To find the biaxial strain in the (100) plane at which Ca2WTeO8 (I-4) has a volume per atom of 12.970 Å³, within 0.020 Å³, a series of r2SCAN calculations was run in VASP. Runs can be performed at -3, -2, -1 and 0 %, and at no settings in between.

At 0 %, the first calculation gives a value of 13.114 Å³. At this point the result is too high. It is known that stretching a crystal usually gives it more volume. This points the search toward -1 %, where the value is 12.958 Å³.

That value is close enough to the target of 12.970 Å³, and no further runs are needed. An interpolation between the calculated points places the exact value of 12.970 Å³ at about -0.92 %.